The lattice parameter a of In2SeS (R3m) depends on the share of Se replaced by Te. Using r2SCAN+D4 in the unnamed plane-wave code, we search for the setting that brings it to 7.1274 Å, within 0.0100 Å. Runs are available at 0, 33.3, 66.7 and 100 % and at no other settings.

The run at 0 % serves as a starting point and gives 6.8481 Å. An extreme setting was tried first. Its result falls short of the target, which leaves settings on one side only. Next: 66.7 %, with 7.0232 Å. Since the previous step did not go far enough, the search continues at 100 %, with the result 7.1204 Å. With this value the target of 7.1274 Å is met within the tolerance, and the search is finished.